The question is which of 14 crystals of space group Pmmm has a volume per atom of 13.112 Å³, within 0.800 Å³. The volume per atom is calculated with PBEsol in VASP, for one candidate at a time.

The candidates and their known values of mean atomic mass are shown below.

| candidate | mean atomic mass (u) |
|---|---|
| TaAlCoRu | 91.98 |
| Y2HfTiC8 | 41.69 |
| Cs2Pb2Br3Cl3 | 102.63 |
| TaMnB4 | 46.52 |
| Pb4Te2SeS | 149.38 |
| CdGeB4 | 38.05 |
| HfNb2WO8 | 56.34 |
| TiNb2WO8 | 45.46 |
| GaCdB4 | 37.56 |
| W2MoTeO12 | 48.95 |
| Sc3InN4 | 38.21 |
| TaNbAl12Mo2 | 49.35 |
| Zn6Ni5Au | 73.56 |
| Ni3Pd | 70.62 |

Earlier work on crystals of space group Pmmm gives a rule. A higher mean atomic mass mostly means a larger volume per atom. The search follows this rule.

The search begins with CdGeB4, which gives 10.516 Å³. This is too low. So the next candidate should have a higher mean atomic mass. It is TaMnB4, with a mean atomic mass of 46.52 u. It gives 8.367 Å³. The result for TaMnB4 goes the wrong way. The mean atomic mass is therefore not the only factor. The search continues. With the value too low, Ni3Pd is chosen next for its higher mean atomic mass of 70.62 u. The calculation returns 11.527 Å³. A linear estimate from the last two results places the target near a mean atomic mass of 82.71 u. The closest remaining candidate is Zn6Ni5Au (73.56 u). It gives 12.143 Å³. The value is too low. So the search moves to a higher mean atomic mass. The next candidate is TaAlCoRu (91.98 u), which gives 13.645 Å³. That matches the target. No further crystal needs to be checked.